This search looks among 10 crystals of four elements for an effective electron mass of 0.221 mₑ, within 0.010 mₑ, calculating one candidate at a time with PBE in GPAW.

From earlier calculations, the minimum direct gap is known for every candidate:

| candidate | structure | minimum direct gap (eV) |
|---|---|---|
| CsRbPb2Br6 | P4/mmm | 1.7 |
| SrTaSbO6 | F-43m | 2.8 |
| Sr2HfSnO6 | C2/m | 3.9 |
| Rb2KScH6 | Fm-3m | 3.0 |
| Al2Ga4Sb3P3 | P-4m2 | 0.3 |
| Zn4SiGeO8 | P3m1 | 1.8 |
| Mg2ZrTiO6 | Amm2 | 3.1 |
| Cs2ZrZn3F12 | R-3m | 3.8 |
| SiGeSn2O8 | Cmmm | 1.1 |
| Si2GeSnO8 | R3m | 3.0 |

In earlier results for crystals of four elements, crystals with a larger minimum direct gap mostly show a larger effective electron mass, and the candidates are chosen accordingly.

1. The search begins with Si2GeSnO8, which gives 0.511 mₑ.
2. Too high. Next comes CsRbPb2Br6, whose minimum direct gap is smaller at 1.7 eV, and it gives 0.225 mₑ.

With the target of 0.221 mₑ met within the tolerance, this crystal is the one that was looked for.